We searched 10 crystals of space group R-3m that contain tellurium for an elastic constant C11 of 46 GPa (tolerance 2 GPa), calculating one candidate after another with SevenNet-0 in SevenNet.

Earlier calculations give the volume per atom of each candidate:

```
candidate  volume per atom (Å³)
LiBiTe2                   29.79
NaCrTe2                   26.63
LaAgTe2                   31.54
In2TeN                    21.38
NaBiTe2                   33.47
KBiTe2                    38.09
GdScTe2                   27.86
Pb2TeO                    25.94
YScTe2                    27.50
LuScTe2                   26.65
```

Earlier results for crystals of space group R-3m that contain tellurium suggest that the elastic constant C11 is mostly lower where the volume per atom is larger, and the search uses this as a guide.

1. Starting with NaCrTe2, we obtain 57 GPa.
2. Too high. A larger volume per atom should help, so LiBiTe2 (29.79 Å³) comes next, giving 55 GPa.
3. The result is above the target, so we moved to NaBiTe2, whose volume per atom is larger at 33.47 Å³. It gives 45 GPa.

That identifies the crystal sought, and no further candidates are needed.